Target mean nearest-neighbour distance of MgZn3Se2S2 (P3m1): determination of the pressure

The pressure is sought at which MgZn3Se2S2 (P3m1) has a mean nearest-neighbour distance of 2.3072 Å within 0.0070 Å. Each run is a PBEsol calculation in GPAW. Runs can be performed at 0, 2, 4 and 8 GPa and at no other setting.

The search begins at 0 GPa, giving 2.3670 Å. The value so far is too high. Since pressure usually brings the atoms closer together, the next setting is 4 GPa, which gives 2.3269 Å. The last step went the right way but not far enough, so the next run is at 8 GPa, further on. It gives 2.2944 Å. No setting meets the tolerance. The target 2.3072 Å lies between the results for 4 GPa and 8 GPa, but neither is close enough. The nearest is 8 GPa, with 2.2944 Å. Linear interpolation reaches the target at about 6.4 GPa.